Among 12 crystals of two elements, one is sought whose longitudinal speed of sound is 5.9 km/s, within 0.1 km/s. Each candidate is calculated in turn, using PET-OMat-S in UPET.

The table below lists the volume per atom of each candidate. These values come from earlier calculations.

| candidate | structure | volume per atom (Å³) |
|---|---|---|
| CuRh | Cm | 13.16 |
| AlRh | R-3m | 14.24 |
| CrFe3 | P-6m2 | 10.58 |
| FeRu3 | P6_3/mmc | 12.93 |
| AlSb | zinc blende | 30.23 |
| Co7Ru | Cmm2 | 11.14 |
| BAs | zinc blende | 13.98 |
| TaCu | R-3m | 15.60 |
| ZnAu3 | Cu3Au type | 17.18 |
| Ga3Sn | Cm | 23.09 |
| Pd3Ir | P-3m1 | 15.04 |
| Sr3As2 | R-3c | 37.72 |

For crystals of two elements, a larger volume per atom mostly goes with a lower longitudinal speed of sound. The search uses this as a guide.

1. The search starts with BAs. It gives 7.5 km/s.
2. The value is too high. So the search moves to a larger volume per atom. The next candidate is Ga3Sn (23.09 Å³), which gives 3.4 km/s.
3. A linear estimate from the last two results places the target near a volume per atom of 17.54 Å³. The closest remaining candidate is ZnAu3 (17.18 Å³). It gives 3.1 km/s.
4. The result for ZnAu3 moved away from the target. This goes against the rule of thumb. So the volume per atom is not all that counts. The search goes on. Being below the target, this calls for a smaller volume per atom. Pd3Ir, at 15.04 Å³, gives 4.4 km/s.
5. The result is too low. The next candidate is AlRh, with a smaller volume per atom of 14.24 Å³. It gives 5.9 km/s.

The value is close enough to 5.9 km/s. This crystal is therefore the answer.